## Matching a required longitudinal speed of sound within crystals of two elements

We calculate the longitudinal speed of sound of 14 crystals of two elements one by one with PET-OMat-S in UPET until one lands within 0.200 km/s of 3.375 km/s.

The table below lists the volume per atom of each candidate from earlier calculations.

| candidate | structure | volume per atom (Å³) |
|---|---|---|
| LaO | rock salt | 17.2 |
| Na3As | P6_3/mmc | 25.5 |
| ThCu2 | P6/mmm | 19.4 |
| Co7Pt | Fmm2 | 11.5 |
| Al2Mo | P6/mmm | 15.2 |
| ZnTe | zinc blende | 29.5 |
| Co5Ru3 | P-6m2 | 12.2 |
| NbW | Cmmm | 17.1 |
| AgMo | P4/mmm | 16.4 |
| AlP | wurtzite | 20.9 |
| Rb2Bi3 | Fmmm | 43.8 |
| RuW | P4/mmm | 15.0 |
| AlAs | zinc blende | 23.6 |
| CrC | rock salt | 8.4 |

Within crystals of two elements, a larger volume per atom mostly means a lower longitudinal speed of sound, as earlier results show. This trend steers the selection. We start with CrC, which gives 9.108 km/s. Too high. The next choice is ZnTe, with a larger volume per atom of 29.5 Å³, and it returns 3.484 km/s. This crystal fits the target of 3.375 km/s, and the search stops here.